Runs with AM05+U in VASP are used to locate the pressure at which the lattice parameter a of YCuSO (Pmm2) equals 3.8027 Å, within 0.0100 Å. Only the following settings are open for runs: 0, 5, 10, 15 and 20 GPa.

Initial setting 10 GPa. Result: 3.7488 Å. Current value: too low. Since pressure usually shortens the lattice parameters, the next setting is 5 GPa. Result: 3.8008 Å. That meets the target 3.8027 Å within tolerance. Search stopped after two runs.